We want the biaxial strain in the (001) plane at which the mean nearest-neighbour distance of GdTaO4 (P2/c) comes to 1.992 Å, give or take 0.001 Å, and we are finding it with PBEsol in VASP. The available settings are 0, +1, +2 and +3 %, and nothing in between can be run.

At +3 %, the starting point, the result is 1.994 Å. So far the result is too high. Since stretching a crystal usually moves its atoms apart, we moved to +2 % next, and that gave 1.992 Å. With 1.992 Å at +2 %, the target of 1.992 Å is met, and we stop there after two runs.